The minimum direct gap of PI3 (R-3) is to be brought to 2.266 eV, within 0.040 eV, by choosing the pressure. r2SCAN+D3(BJ) calculations in VASP are used. Calculations are available only at 0, 2, 4 and 8 GPa.

The first run, at 0 GPa, gives 2.408 eV. A result that is too high at an extreme setting leaves settings on one side only. The search therefore continued with 4 GPa. This run gave 1.955 eV. By a linear estimate, the target lies at about 1.3 GPa. The run is made at 2 GPa, the nearest possible setting. It yields 2.251 eV. This is close enough to the target. The search took three runs in all.